Target: a volume per atom of 16.941 Å³ ± 0.600 Å³, sought among 10 crystals of four elements. Each candidate is a separate PET-MAD-S 1.6 calculation in UPET. The candidates and their previously known mean atomic mass are listed here.

```
candidate           mean atomic mass (u)
LaBiTe2F2 (P3m1)                  106.85
SrLi4TeC (R3m)                     36.43
GaIn3SbP3 (R3m)                    78.61
Rb2AgPO4 (P2_1/m)                  46.72
CdPb2Te2Se (I4mm)                 143.50
CsRbPt3S4 (Fmm2)                  103.54
ZrSi5Ge4C2 (Pm)                    45.52
Sc2AlInN4 (I-4m2)                  35.97
Cs2SnPbBr6 (Fm-3m)                107.12
ScInGeTe4 (Cccm)                  106.12
```

For crystals of four elements, earlier results link a higher mean atomic mass to a larger volume per atom in most cases, so candidates were chosen with this in mind.

The first candidate is Sc2AlInN4, with a volume per atom of 10.973 Å³. With the result too low, the next choice is Rb2AgPO4, which has a higher mean atomic mass (46.72 u). The calculation gives 16.614 Å³. This crystal meets the target within the tolerance, and the search finished after two runs.